The task is to find which of 11 crystals that contain oxygen has a minimum direct gap of 5.3 eV, within 0.1 eV. The minimum direct gap is calculated for one candidate at a time with optB88-vdW in VASP. Structures were taken from a prior relaxation with PBE+D3(BJ). Known values of the mean atomic mass for all candidates are given in the following table.

```
candidate  structure  mean atomic mass (u)
As4S3O3           C2                    44
SnO           Pmn2_1                    67
Y4TeSeO4        C2/m                    63
BiIO          P4/nmm                   117
LiH3CO3       Pna2_1                     9
CdSnO2          P4mm                    66
Hg2IO           C2/c                   136
SI2O6           C2/c                    42
Sb4S3O3           C2                    63
HfTiO4         P-3m1                    48
Bi4S3O3           C2                    98
```

Earlier results show that minimum direct gaps of crystals that contain oxygen mostly fall as their mean atomic masses rise. The choice of candidates follows this.

Starting with Bi4S3O3, the result is 1.2 eV. The result falls short of the target. The next candidate has a lower mean atomic mass: SI2O6 (42 u), which gives 2.0 eV. Too low. Moving to a lower mean atomic mass, the next run is LiH3CO3 (mean atomic mass 9 u), with a result of 5.3 eV. The crystal therefore matches the target, and no further candidates are needed.